## Finding the shear strain between [110] and [001] that gives LiGa3Tl3Bi (P4mm) a chosen mean nearest-neighbour distance

The aim here is a mean nearest-neighbour distance of 2.9241 Å for LiGa3Tl3Bi (P4mm), to within 0.0010 Å, by adjusting the shear strain between [110] and [001]. Each trial is a calculation with PBEsol in GPAW. Only the following settings can be computed: 0, +1.2, +2.4 and +3.6 %.

We begin at 0 %, which gives 2.9443 Å.
The first run already used a setting at one end of the available range, and its result came out too high. That leaves only settings on one side to try, so the next run uses +1.2 %. It gives 2.9377 Å.
If the result changed in a straight line, the target would lie at about +3.7 %. The run at +3.6 %, the nearest available setting, gives 2.9245 Å.
This is close enough to the target of 2.9241 Å, so the search stops after three runs.